Runs with MACE-MPA-0+D3(BJ) in MACE are used to locate the pressure at which the lattice parameter a of Li2TaNbO6 (R3) equals 5.0905 Å, within 0.0050 Å. Only the following settings are open for runs: 0, 2, 4, 6 and 8 GPa.

Initial setting 0 GPa. Result: 5.1440 Å. With the value too high, 2 GPa is taken next, since pressure usually shortens the lattice parameters. Obtained: 5.1156 Å. The last two runs, joined by a straight line, put the target near 3.8 GPa. At 4 GPa, the nearest setting, the result is 5.0903 Å. That meets the target 5.0905 Å within tolerance. Search stopped after three runs.

For reference, the full sequence of runs is tabulated below.

```
pressure (GPa)   a (Å)
0               5.1440
2               5.1156
4               5.0903
```